At what biaxial strain in its plane does the mean nearest-neighbour distance of TaS2 (single layer) reach 2.4800 Å, to within 0.0010 Å? This is answered with a series of PET-MAD-S 1.6 calculations in UPET 0.3.1. Calculations can be carried out only at -1.5, -0.75, 0, +0.75 and +1.5 %, so any answer is restricted to these settings.

A first calculation at 0 % returns 2.4742 Å.

Because stretching a crystal usually moves its atoms apart and the current value is too low, the workflow selects +0.75 % as the next setting. It returns 2.4803 Å.

This lies within the tolerance, so the search ends.